# A search by Debye temperature among crystals that contain iridium

Question: which of 14 crystals that contain iridium has a Debye temperature of 324.6 K, within 6.0 K? The Debye temperature is calculated with PET-OMat-S in UPET, one candidate at a time. Below is the volume per atom for each candidate, taken from earlier calculations.

```
candidate            volume per atom (Å³)
YIrC2 (Amm2)                         13.6
Co6AgIr (P-3m1)                      12.3
AgIrW2 (Pmm2)                        15.7
TaAgIrMo (Pmm2)                      16.1
FeIr3 (Cu3Au type)                   13.9
Al3CoNiIr (P4mm)                     12.5
IrRuSi4 (R-3m)                       15.5
CuAgIrRu (P4mm)                      14.6
HfIr2 (cubic Laves)                  16.9
CoNi2Cu4Ir (Pc)                      11.9
Ni3Cu3Ir2 (P2/c)                     12.4
SrIrAs (P6_3/mmc)                    23.9
NiIrSi4 (R-3m)                       14.5
TiTaIrMo (F-43m)                     15.9
```

Earlier results for crystals that contain iridium show a trend. Those with a larger volume per atom mostly have a lower Debye temperature. This guides the choice.

For IrRuSi4, the first candidate, the calculation gives 343.1 K. The last result is too high. So a crystal with a larger volume per atom is next: TaAgIrMo, with 16.1 Å³. It gives 255.8 K. The value falls short. The choice moves to a smaller volume per atom: AgIrW2, at 15.7 Å³. It gives 321.4 K. This crystal matches the target 324.6 K. The search stops after three runs.